Which biaxial strain in the (001) plane gives ZrHf2TiO8 (P-42m) the mean nearest-neighbour distance we want

Goal: find the biaxial strain in the (001) plane at which the mean nearest-neighbour distance of ZrHf2TiO8 (P-42m) is 1.9938 Å, give or take 0.0004 Å. The calculations are done with PBEsol in VASP 6.6.1. Runs can only be done at the following settings: -1, -0.5, 0, +0.5 and +1 %.

At 0 %, the first calculation gives 1.9888 Å. We know that stretching a crystal usually moves its atoms apart. With the current value too low, that points toward +0.5 %, which comes out at 1.9937 Å. That lands within the tolerance, so we are done after two runs.